Aim: find among 8 crystals of space group Pmm2 one whose mean nearest-neighbour distance is 2.1317 Å, within 0.0300 Å. Candidates are run one by one with PBE in GPAW. The mean atomic mass of every candidate is already known and is listed below.

```
candidate  mean atomic mass (u)
Ga4As3P                   66.83
Ta2O5                     63.13
VSiSnC                    52.44
CaCdSeS                   65.88
CoNiCu2                   61.18
B4As3N                    35.25
Nb3V3GeSn                 77.86
Cu6B2C3O3                 34.78
```

As a guide: in earlier results for crystals of space group Pmm2, a higher mean atomic mass usually came with a larger mean nearest-neighbour distance. Starting with CoNiCu2: 2.4888 Å. That is too high, so a crystal with a lower mean atomic mass is next: VSiSnC, whose mean atomic mass is 52.44 u. It gives 2.1180 Å. That is the one. Two runs in all.